### Choosing the thickness of a film with (100) faces for a set minimum direct gap in Al2O3 (C2/m)

At which thickness of a film with (100) faces does the minimum direct gap of Al2O3 (C2/m) reach 6.148 eV, within 0.010 eV? Calculations with HSE06@PBE in GPAW answer this. The structures were relaxed with PBEsol before these calculations. Runs are possible only at 5.7, 11.5, 17.2 and 22.9 Å.

A first calculation at 11.5 Å yields 6.369 eV. The value is too high. A single run gives no direction, so the next try is at 22.9 Å. The result is 6.434 eV. That moved away from the target. So the search turns to the other side, at 5.7 Å, which gives 6.149 eV. This is within the tolerance of the target. The search ends with three runs in total.